## TiVWGe6 (P2): the uniaxial stress as a function of the strain along [010] under uniaxial stress

At which strain along [010] under uniaxial stress does the uniaxial stress of TiVWGe6 (P2) reach 3.245 GPa, within 0.700 GPa? Calculations with MACE-MPA-0 in MACE are used to find out. Calculations are available only at -2.4, -1.2, +1.2 and +2.4 %.

The first run, at +2.4 %, gives 6.373 GPa. The value so far is too high. Since more stretching needs more tensile stress, the next setting is +1.2 %. It gives 3.293 GPa. With 3.293 GPa at +1.2 %, the requirement is satisfied. In total, two runs were made.